**Searching films with (001) faces for a chosen ionisation energy**

Among 11 films with (001) faces, which one has an ionisation energy of 7.573 eV (within 0.090 eV)? We compute candidates singly with r2SCAN+rVV10 in the unnamed code.

From earlier calculations we already know the mean nearest-neighbour distance of every candidate. The table collects these values.

| candidate | crystal structure | film | mean nearest-neighbour distance (Å) |
|---|---|---|---|
| ZnGeO3(001) | Pnma | 10.0 Å | 1.895 |
| BeO(001) | P4_2/mnm | 12.1 Å | 1.586 |
| ZrSiO4(001) | I4_1/a | 10.5 Å | 1.728 |
| MgO(001) | rock salt | 12.6 Å | 2.093 |
| BaMoO4(001) | I4_1/a | 12.6 Å | 1.926 |
| MoPbO4(001) | I4_1/a | 6.0 Å | 1.886 |
| TaInO4(001) | P2/c | 10.3 Å | 1.935 |
| PbS(001) | rock salt | 9.0 Å | 2.870 |
| CdO(001) | P4_2/mnm | 3.6 Å | 2.062 |
| NaMgF3(001) | Pnma | 10.7 Å | 2.010 |
| TiO2(001) | I4_1/amd | 16.7 Å | 1.929 |

To choose candidates, we use a trend from earlier results: among films with (001) faces, a larger mean nearest-neighbour distance mostly comes with a lower ionisation energy. We start with ZnGeO3(001), which gives 7.332 eV. The result falls short of the target. Next comes MoPbO4(001), whose mean nearest-neighbour distance is smaller at 1.886 Å, and it yields 7.346 eV. The value lies below the target, so the next candidate has a smaller mean nearest-neighbour distance: ZrSiO4(001) at 1.728 Å, giving 7.731 eV. The results so far and the search rule put the mean nearest-neighbour distance of the wanted crystal between 1.728 Å and 1.886 Å. No untried candidate falls in that range, so the search ends without a match. The closest result belongs to ZrSiO4(001), with 7.731 eV.